The goal is a minimum direct gap of 0.537 eV, to within 0.060 eV, among 10 crystals of space group R-3m that contain sulfur. Candidates are calculated one after another with PBEsol in Quantum ESPRESSO 7.5. The mean atomic mass of each candidate, known beforehand, is listed below.

| candidate | mean atomic mass (u) |
|---|---|
| NaLaS2 | 56.51 |
| MgPb3S4 | 96.77 |
| Pb4SeS3 | 125.49 |
| RbBiS2 | 89.64 |
| LiInS2 | 46.47 |
| InCo3SnS2 | 67.78 |
| CdPb3S4 | 107.78 |
| NaBiS2 | 74.02 |
| KPt2S3 | 87.57 |
| InTlS2 | 95.83 |

In earlier results for crystals of space group R-3m that contain sulfur, mean atomic masses and minimum direct gaps mostly move in opposite directions: a higher mean atomic mass, a smaller minimum direct gap. The selection follows this trend.

First run: RbBiS2, giving 1.680 eV. Since that is too high, Pb4SeS3, with a higher mean atomic mass of 125.49 u, is next. Result: 0.184 eV. A straight line through the last two results gives a target mean atomic mass of about 117.03 u. CdPb3S4, at 107.78 u, is the closest one left and yields 0.513 eV. This is the crystal that was looked for. Total: three runs.